**A target band gap among crystals of space group Cm**

The task is to find which of 11 crystals of space group Cm has a band gap of 1.409 eV, within 0.080 eV. The band gap is calculated for one candidate at a time, with PBE in ABINIT 10.8.3. The geometries were taken from an earlier relaxation with PBEsol, a method different from the one used here. What we know beforehand is the mean atomic mass of every candidate, listed here:

| candidate | mean atomic mass (u) |
|---|---|
| GaAlAs2 | 61.64 |
| SiGeN2O | 28.95 |
| Al3Ga3AsP5 | 43.33 |
| GaAlP2 | 39.66 |
| B2PN | 16.65 |
| TaVH | 77.63 |
| AlInB3N5 | 24.43 |
| B4SbAsP2 | 37.73 |
| Al4Rh3 | 59.52 |
| W3Si5Ge | 84.95 |
| Ga6PN5 | 43.28 |

Since earlier results for crystals of space group Cm show that a higher mean atomic mass mostly comes with a smaller band gap, we choose the next candidate with this in mind.

W3Si5Ge is calculated first, and its band gap is 0.000 eV.

Since the result is below the target, we turn to a crystal with a lower mean atomic mass, namely Al4Rh3 (59.52 u). It gives 0.000 eV.

The value is too low. A lower mean atomic mass should help, so we take SiGeN2O, whose mean atomic mass is 28.95 u, and obtain 3.631 eV.

A straight line through the last two results puts the target at a mean atomic mass of about 47.66 u. Of the candidates left, Al3Ga3AsP5 comes nearest with 43.33 u, and it gives 1.451 eV.

This is the crystal we were looking for, so the search ends here after four runs.